The question is at which thickness of a film with (100) faces the density of states near the Fermi level of TaVN2 (Imm2) reaches 0.776 states/eV per atom, within 0.020 states/eV per atom, and PBE calculations in VASP 6.6.1 are used to find it. Only 4.3, 5.8, 7.2 and 8.6 Å are available as settings for the runs.

The first run, at 4.3 Å, gives 1.122 states/eV per atom. The first run used the setting at the very end of the range, and its result was too high, so the search continued with the settings on the only side left, beginning with 7.2 Å. It gave 0.700 states/eV per atom. With the target bracketed by 4.3 Å and 7.2 Å, a run at 5.8 Å between them comes out at 0.767 states/eV per atom. That is within the tolerance of the target, so the search stops here.